For InSb (zinc blende) we search for the biaxial strain in the (001) plane that gives a volume per atom of 37.11 Å³ within 0.10 Å³. Each run is a PET-OMat-S calculation in UPET 0.3.1. Runs are possible only at -1.5, 0, +1.5 and +3 %.

Our first setting is 0 %. It gives 36.48 Å³.
The current result is too low. It helps to recall that stretching a crystal usually gives it more volume. Following that, we moved to +3 %, with a result of 37.42 Å³.
Fitting a straight line to the last two runs gives an estimate of about +2.0 %. We take +1.5 %, as close as we can get, and obtain 36.91 Å³.
Between the neighbouring settings +1.5 % and +3 % the result passes through 37.11 Å³, but neither run lands within the tolerance. The nearest is +1.5 % with 36.91 Å³. A straight line between the two results puts the crossing at about +2.1 %. No setting is found.